The search covers 15 crystals that contain iron and seeks a density of states near the Fermi level of 0.833 states/eV per atom, within 0.020 states/eV per atom. The density of states near the Fermi level of each candidate is calculated separately with PW91 in SIESTA. All calculations start from structures relaxed beforehand with PBE. The following table gives the known mean atomic mass of every candidate.

```
candidate	structure	mean atomic mass (u)
Fe2Co3Ni3	P-4m2	58.07
ZnFeNiAg	Pmm2	71.95
Fe2CoPd	P4/mmm	69.26
FeNiPdIr	Pmmm	103.29
MnFeSb2O6	R3	45.03
MnFeAs2O6	R3m	35.66
MnFePd2	Pmmm	80.91
MnFeCo2	P4/mmm	57.16
Fe2Co3Au3	Pmmm	109.92
Fe2Ni3Pd2Ru	Pmm2	75.21
MnFeNi2	Pmmm	57.04
ZnCdFeNi	Pmm2	73.08
MnFeBi2O6	P4/mmm	62.47
ScFeRh	Imma	67.90
MnFePt2	Pmmm	125.24
```

Among crystals that contain iron, a higher mean atomic mass mostly goes with a higher density of states near the Fermi level, according to earlier results. The search makes use of this.

The first candidate is MnFeBi2O6, with a density of states near the Fermi level of 0.395 states/eV per atom.

This result is too low, so the next candidate has a higher mean atomic mass: Fe2Co3Au3, with 109.92 u. It gives 0.820 states/eV per atom.

This crystal matches the target 0.833 states/eV per atom, so the search stops here after two runs.